Which strain along [001] under uniaxial stress gives BaTe (rock salt) a density of 5.29 g/cm³? We accept results within 0.01 g/cm³. The calculations use GPAW with LDA. The choice is limited to 0, +1.2, +2.4 and +3.6 %. A run at a setting in between is not possible.

At 0 %, the first run gives 5.41 g/cm³. So far the result is too high. Because stretching a crystal usually lowers its density, the next setting is +1.2 %. It gives 5.36 g/cm³.

Fit a straight line to the last two points. It predicts the target at about +2.9 %. So we try +2.4 %, which gives 5.31 g/cm³. The last step went the right way, but not far enough. So we go on to +3.6 %. It gives 5.26 g/cm³. So none of the available settings works. The results for the neighbours +2.4 % and +3.6 % enclose 5.29 g/cm³, yet both lie outside the tolerance. The nearer one is +2.4 %, with 5.31 g/cm³. A straight line through both results reaches 5.29 g/cm³ near +2.9 %.